**The volume per atom of In2AsP (R3m) as a function of biaxial strain in the (0001) plane: locating a target value**

Our question concerns In2AsP (R3m): which biaxial strain in the (0001) plane yields a volume per atom of 27.4 Å³ within 0.1 Å³? We proceed by running MACE-MPA-0 calculations in MACE 0.3.16. Since calculations could be done at -2, -1, 0, +1 and +2 % only, the question must be answered among these values.

The search opens with a run at 0 %, which gives 28.1 Å³. The value so far is too high. Since stretching a crystal usually gives it more volume, the next setting to try is −1 %, which gives 27.7 Å³. From a straight line through the two latest points, the target should lie at roughly −1.7 %. A run at −2 %, the nearest setting to this, yields 27.4 Å³. Since this is within the tolerance of the target value, the search is complete after three runs.